The goal is the biaxial strain in the (001) plane that brings the volume per atom of Si2GeN4 (Pm) to 11.697 Å³, within 0.020 Å³. We calculate with GFN1-xTB in tblite. The data set contains runs at -0.8, 0, +0.8 and +1.6 % only.

Starting at 0 %, the calculation gives 11.797 Å³.

So far the result is too high. Because stretching a crystal usually gives it more volume, the next run uses -0.8 % and obtains 11.685 Å³. This lies within the tolerance, so the search stops.